To see where the lattice parameter a of LaPd2Sb2 (P4/nmm) comes to 4.55 Å within 0.01 Å, I varied the share of Sb replaced by Ge and calculated each case with PBEsol in the unnamed code. Runs are possible only at 0, 6.25, 12.5 and 25 %.

My first run, at 12.5 %, gave 4.60 Å. The value was above the target. Since a single run doesn't show the direction, I made a second one at 25 %, which gave 4.55 Å. This meets the target of 4.55 Å within the tolerance, and I ended the search after two runs.